At which biaxial strain in the (0001) plane does the strain normal to the plane of Cu3BiS3 (R-3) come to -0.6 %, within 0.1 %? Calculations with PBE, carried out in CP2K 2026.2, are used to answer this. A run may be performed at each of the settings -1.6, -0.8, +0.8 and +1.6 %, but at no other setting.

The initial calculation at +1.6 % yields -1.2 %. With the value too low, the choice of the next setting follows from physics: a crystal that is stretched in a plane usually gets thinner across it. The run at +0.8 % gives -0.6 %. This result is acceptable within the tolerance, which ends the search.